# Target mean nearest-neighbour distance of KMgF3 (cubic perovskite) and the biaxial strain in the (001) plane that yields it

For KMgF3 (cubic perovskite), we vary the biaxial strain in the (001) plane until the mean nearest-neighbour distance matches 2.134 Å within 0.002 Å. All runs use PBEsol in VASP. The available settings are limited to -1.6, -0.8, 0, +0.8 and +1.6 %.

At 0 %, the first calculation yields 2.157 Å.

So far the result is too high. From physics, stretching a crystal usually moves its atoms apart. This points to -1.6 %, and the run gives 2.133 Å.

This value is within the tolerance, which ends the search.